# Finding a crystal with a given formation energy among crystals that contain lead

Here we search for a formation energy of -1.2181 eV/atom, within 0.1000 eV/atom, among 10 crystals that contain lead. Candidates are calculated one at a time with PBE in the unnamed code.

The following table shows the volume per atom for all candidates, known from earlier calculations.

```
candidate            volume per atom (Å³)
Na8Al3InPb4 (P-6m2)                 29.60
CaNbFePbO6 (F-43m)                  12.77
HfTi2Pb3O9 (P4mm)                   14.30
Mn2Rh2Pb3Sb (Pm)                    21.53
Sr2ZrPbO6 (P4/mmm)                  15.05
WMoPb2O8 (I-4)                      15.63
Na8InHg3Pb4 (P-6m2)                 30.46
BaAu2PbO4 (C2/m)                    20.22
Zn2Cd2GePbO8 (Pmm2)                 13.12
Ge4SnPb3 (Amm2)                     32.60
```

Earlier results for crystals that contain lead show that those with a larger volume per atom mostly have a higher formation energy. We use this to guide the choice. Our first run is for Ge4SnPb3, which gives 0.1991 eV/atom. Since we are above the target, we move to a smaller volume per atom and try Mn2Rh2Pb3Sb, with a volume per atom of 21.53 Å³. This gives 0.0263 eV/atom. Too high. Next is Zn2Cd2GePbO8, whose volume per atom is smaller, at 13.12 Å³. Its result is -1.1862 eV/atom. That is close enough to the target of -1.2181 eV/atom, so the search ends with this crystal after three runs.